Controlling the volume per atom of ZnSnO2 (Pm) with the pressure

To find the pressure at which ZnSnO2 (Pm) has a volume per atom of 13.9 Å³ (within 0.1 Å³), I ran r2SCAN calculations in GPAW 26.7.0. Only 0, 4, 8 and 16 GPa are available as settings for the runs.

At 0 GPa, the first calculation gives 15.0 Å³.

So far the value is too high. The next setting follows from the fact that pressure lowers the volume per atom, which points to 4 GPa. Its result is 13.9 Å³.

With this result inside the tolerance, the search is complete after two runs.